## Locating the biaxial strain in the (100) plane at which VNi2 (Immm) attains a prescribed density

Calculations with r2SCAN in VASP are used to determine the biaxial strain in the (100) plane at which VNi2 (Immm) attains a density of 8.42 g/cm³, to within 0.01 g/cm³. The calculations, however, can be carried out only at the settings -1.5, -1, -0.5 and 0 %, and the answer must therefore be sought among these values.

At -1.5 %, the starting point, the result is 8.49 g/cm³.

It is known that stretching a crystal usually lowers its density. With the current value too high, this fixes the side on which the search must continue, and the run with -0.5 % returned 8.42 g/cm³. The value is within the tolerance, so the search stops at this point.